To identify which of 10 cadmium-doped crystals that contain arsenic reaches a substitution energy of 1.2 eV within 0.1 eV, the substitution energy is calculated candidate by candidate with PBEsol as implemented in VASP. Earlier calculations provide the distance to the site's neighbours for each candidate, as summarized below.

```
candidate     crystal structure                      defect  mean distance to neighbours (Å)
Ga2AsP                     P3m1  Cd-doped, cell of 36 atoms                           2.5563
Al2InAsP2                  Imm2  Cd-doped, cell of 30 atoms                           2.5733
Al3Ga3Sb4As2                 Cm  Cd-doped, cell of 24 atoms                           2.6896
Al3InSb3As                  R3m  Cd-doped, cell of 32 atoms                           2.7347
GaAlAs2                     R3m  Cd-doped, cell of 28 atoms                           2.5917
AlGa2Sb2As                 P3m1  Cd-doped, cell of 24 atoms                           2.6967
Al2In2Sb3As                Pmm2  Cd-doped, cell of 32 atoms                           2.7099
AlIn3As3P                  P3m1  Cd-doped, cell of 32 atoms                           2.5557
Ag3AsSe4                  I-42m  Cd-doped, cell of 32 atoms                           2.6445
Al2In3Sb3As2                R3m  Cd-doped, cell of 30 atoms                           2.7349
```

In earlier results for cadmium-doped crystals that contain arsenic, crystals with a larger distance to the site's neighbours were mostly found to have a lower substitution energy, and this was taken into account in choosing the next candidate. For Cd-doped Al2In3Sb3As2, the first crystal calculated, the substitution energy comes out as 0.2 eV. This result is too low, so a crystal with a smaller distance to the site's neighbours is taken next: Cd-doped GaAlAs2, with a distance to the site's neighbours of 2.5917 Å. It gives 1.2 eV. The target of 1.2 eV is reached within the tolerance, and the search was completed after two runs with this crystal.